The question here is at which pressure the maximum zone-centre phonon frequency without LO shift of Na2Se (antifluorite) reaches 187 cm⁻¹, within 1 cm⁻¹. It is answered with PBEsol calculations in VASP 6.6.1. For this question the available runs cover 0, 1, 2 and 3 GPa only.

The opening run is made at 0 GPa and comes out at 181 cm⁻¹. The opening run sat at the end of the available range and fell short of the target. Only one direction is left to try, so 2 GPa follows, with a result of 192 cm⁻¹. A linear estimate from the last two results puts the target near 1.1 GPa, so the next run is at 1 GPa, the closest setting available, and gives 187 cm⁻¹. This meets the target of 187 cm⁻¹ within the tolerance, and the search is complete.